## Selecting from crystals that contain indium by maximum zone-centre phonon frequency without LO shift

Goal: among 8 crystals that contain indium, a crystal with a maximum zone-centre phonon frequency without LO shift of 205.4 cm⁻¹ (within 10.0 cm⁻¹). Each candidate was run singly with PBEsol in VASP.

The table below records the bulk modulus of the candidates, taken from earlier calculations.

\begin{tabular}{lr}
\hline
candidate & bulk modulus (GPa) \\
\hline
ZrInAgTe3 (P2\_1/m) & 32.78 \\
LiInSn (half-Heusler) & 39.17 \\
In3SbP2 (Imm2) & 56.77 \\
Ga2In3AsP4 (Imm2) & 70.08 \\
AlInSe2 (C2/c) & 22.22 \\
AlIn2P2N (P3m1) & 86.23 \\
Ga4In3Sb7 (R3m) & 46.75 \\
Sc4InN5 (I4/mmm) & 204.89 \\
\hline
\end{tabular}

Previous results for crystals that contain indium had shown that the maximum zone-centre phonon frequency without LO shift was mostly higher where the bulk modulus was higher. This was used to pick candidates. The first crystal calculated was Ga2In3AsP4, with a result of 343.2 cm⁻¹. Result too high. Moved to a lower bulk modulus with ZrInAgTe3 (32.78 GPa): 205.5 cm⁻¹. That matched the target of 205.4 cm⁻¹ within the tolerance, and the search among crystals stopped here.